Calculations with r2SCAN in the unnamed plane-wave code were used to establish the isotropic strain at which MgO (rock salt) attained a volume per atom of 9.31 Å³, with a tolerance of 0.04 Å³. The grid of settings comprised 0, +0.5, +1, +1.5, +2, +2.5 and +3 % only.

The first run, at +3 %, gave 10.15 Å³. The result was too high. It is known that a stretched lattice has more volume per atom. The search therefore moved to +2.5 %, and this run gave 10.00 Å³. From the last two points, a linear estimate put the target at roughly +0.20 %. The closest setting, 0 %, was used next and gave 9.29 Å³. This lay close enough to the target of 9.31 Å³, and the search stopped after three runs.

All runs described above are listed in the table below in the order in which they were performed.

```
strain (%),volume per atom (Å³)
3,10.15
2.5,10.00
0,9.29
```